### Adjusting the strain along [100] under uniaxial stress to reach a wanted density in BaSrTi2O6 (P4/mmm)

Problem: at which strain along [100] under uniaxial stress does the density of BaSrTi2O6 (P4/mmm) reach 5.736 g/cm³, within 0.007 g/cm³? We answer this with calculations using PBEsol in the unnamed plane-wave code. The allowed settings are -2.4, -1.2, 0, +1.2 and +2.4 %, and no others.

The first run is at 0 %. It gives 5.695 g/cm³. We have a value that is too low. It is known that stretching a crystal usually lowers its density. That points the search toward -2.4 %. With -2.4 % we obtain 5.766 g/cm³.

A linear estimate from the last two runs gives about -1.4 %. The nearest setting we can use is -1.2 %. There the value is 5.731 g/cm³. The result agrees with the target 5.736 g/cm³ within the tolerance. We stop after three runs.

The next table summarizes the runs described so far. They are listed in the order in which they were carried out.

```
strain (%)  density (g/cm³)
0                     5.695
-2.4                  5.766
-1.2                  5.731
```